**Target electron affinity of HfBrN (single layer) by varying the biaxial strain in its plane**

Using VASP 6.6.1 and PBEsol, we sought the biaxial strain in its plane at which the electron affinity of HfBrN (single layer) comes to 4.39 eV, with a tolerance of 0.03 eV. Runs are available only at 0, +1, +2 and +3 %.

Starting at 0 %, we obtain 4.06 eV.

With the first run at an extreme setting and its value too low, the search can only continue to one side. +2 % gives 4.40 eV.

That is within tolerance, so no further run is needed. The search took two runs.

An interpolated setting of about +1.94 % would give exactly 4.39 eV.